# Screening crystals of 5 elements for a target effective hole mass

The task is to find, among 12 crystals of 5 elements, a crystal whose effective hole mass is 0.63 mₑ, with a tolerance of 0.07 mₑ. Each candidate is calculated in turn using r2SCAN in the unnamed code. The following table shows the band gap of the candidates, as found in earlier calculations.

| candidate | structure | band gap (eV) |
|---|---|---|
| Sc2Al4GaInO12 | P-1 | 3.06 |
| Al5Ga6InSb9As3 | Cm | 0.62 |
| Sr2Al3Ge3PbH3 | R3 | 0.76 |
| Al4Ga2As3P2N | Cm | 0.36 |
| CaMgGaAgSe4 | I-4 | 1.86 |
| BeCu2SiSeS3 | Cm | 1.59 |
| MgTiGeSnO6 | R3 | 1.58 |
| ZrHf2Si4SnO16 | Immm | 2.77 |
| ZrSiGeSnO8 | Imm2 | 2.76 |
| MgCu2SiSe3S | Cm | 1.46 |
| AlGa3Cd4As4S4 | R3m | 1.20 |
| AlGa2In3As3P3 | P31m | 0.66 |

For crystals of 5 elements, previous results indicate that the effective hole mass is mostly larger where the band gap is larger. The search makes use of this when choosing the next crystal.

We start with MgCu2SiSe3S. Its effective hole mass is 0.52 mₑ. The result is below the target. We therefore move to a larger band gap and take BeCu2SiSeS3 (1.59 eV), which gives 0.59 mₑ. This crystal is therefore the one we were looking for, and no further candidates need checking.